**Searching crystals of space group Fd-3m for a target Debye temperature**

Which of 8 crystals of space group Fd-3m has a Debye temperature of 304 K, within 8 K? Candidates are calculated one at a time with r2SCAN in VASP.

Volumes per atom for each candidate, from earlier calculations:

```
candidate  volume per atom (Å³)
ZrS2                     23.830
MnO2                     10.849
TaW                      16.820
SnTe2                    33.684
TiS2                     19.670
HfS2                     22.952
Co                       11.243
WS2                      17.605
```

Within crystals of space group Fd-3m, earlier results mostly pair a larger volume per atom with a lower Debye temperature. The selection follows this.

For TiS2, the first candidate, the calculated Debye temperature is 402 K.

With the value too high, ZrS2 comes next for its larger volume per atom of 23.830 Å³, and it gives 330 K.

Too high. Next is SnTe2, which has a larger volume per atom (33.684 Å³), giving 138 K.

All three runs are done, and the search stops without a crystal that meets the target of 304 K. By the rule we followed and the values in hand, the volume per atom should lie between 23.830 Å³ and 33.684 Å³. Among the candidates not yet tried, none lies there. Best so far: ZrS2, with 330 K.